## A search over the biaxial strain in the (001) plane for a given minimum direct gap of YTaO4 (P2_1)

The exercise asked at which biaxial strain in the (001) plane the minimum direct gap of YTaO4 (P2_1) reached 3.50 eV, within 0.02 eV. Calculations with PBEsol in Quantum ESPRESSO were used to answer it. Only -2, -1, 0, +1 and +2 % were open to calculation, so the answer had to be chosen from among these values.

A first run was made at 0 %. It gave 3.33 eV. The value was too low. Since one run could not tell us the direction, we tried +1 % next and obtained 3.25 eV.

A straight line through the last two runs reached the target at about -2.1 %. The nearest available setting was -2 %, which gave 3.50 eV. This was within the tolerance of the target, and the search ended after three runs.